I want to know at what biaxial strain in its plane the maximum zone-centre phonon frequency without LO shift of CuTe (single layer) comes to 210 cm⁻¹, within 1 cm⁻¹, and I determine this from PET-OMAD-S calculations run in UPET. The settings open to me are 0, +0.5, +1 and +1.5 %. Nothing in between can be run.

A first calculation at +1 % yields 201 cm⁻¹. This is below the target, but one run alone does not show the trend. The second run, at +0.5 %, gives 205 cm⁻¹.

A straight line through the last two runs reaches the target at about -0.12 %. The nearest available setting is 0 %, which gives 210 cm⁻¹. This is close enough to the target of 210 cm⁻¹, and the search ends after three runs.